I search 12 crystals of three elements for a band gap of 0.431 eV, within 0.100 eV. Each candidate gets its own PBE+D3(BJ) calculation in CP2K. Earlier calculations give the volume per atom for each candidate, listed below.

| candidate | structure | volume per atom (Å³) |
|---|---|---|
| AlIn2As3 | I-4m2 | 26.691 |
| Si2SnC | Pmn2_1 | 17.838 |
| MgSiN2 | I-42d | 10.638 |
| Al2GaSb3 | I-4m2 | 29.163 |
| MgGeO2 | P2_1/m | 13.822 |
| In3Sb2P | I-4m2 | 32.024 |
| Cd3Se2S | Cc | 27.590 |
| CsP4F13 | I-4 | 17.739 |
| ZnGeO3 | C2/m | 10.832 |
| Ca4GeBr4 | P-43m | 34.912 |
| Cu2GeSe3 | Imm2 | 21.715 |
| Cd3HgSe4 | Pm | 28.973 |

The choice follows a trend from earlier results for crystals of three elements: a larger volume per atom mostly comes with a smaller band gap. The first candidate is ZnGeO3, with a band gap of 1.239 eV. The value is too high. Next is MgGeO2, with a larger volume per atom of 13.822 Å³, and it gives 1.961 eV. The value for MgGeO2 moves away from the target, which shows that the volume per atom is not the whole story. Since the result lies above the target, I pick Cu2GeSe3, whose volume per atom is larger at 21.715 Å³. It gives 0.000 eV. A straight line through the last two results puts the target at a volume per atom of about 19.980 Å³. Of the crystals left, Si2SnC comes nearest (17.838 Å³), and it gives 0.444 eV. This lies within the tolerance, so the search ends with this crystal after four runs.